This memo describes a search for the share of V replaced by Hf at which V3Pt (Pm-3n) has a lattice parameter a of 4.780 Å, with a tolerance of 0.006 Å. The calculations use PBEsol in the unnamed code. Calculations are available only at the following settings: 0, 4.17, 8.33 and 16.67 %.

The first run, at 16.67 %, gives 4.864 Å. The opening run was placed at the end of the range and returned a value above the target. This leaves candidate settings on one side only. The run at 8.33 % follows and yields 4.810 Å.

Using a linear estimate from the last two runs, the target lies at about 3.7 %. The nearest available setting, 4.17 %, gives 4.782 Å. This is within the tolerance of the target, and the search ends.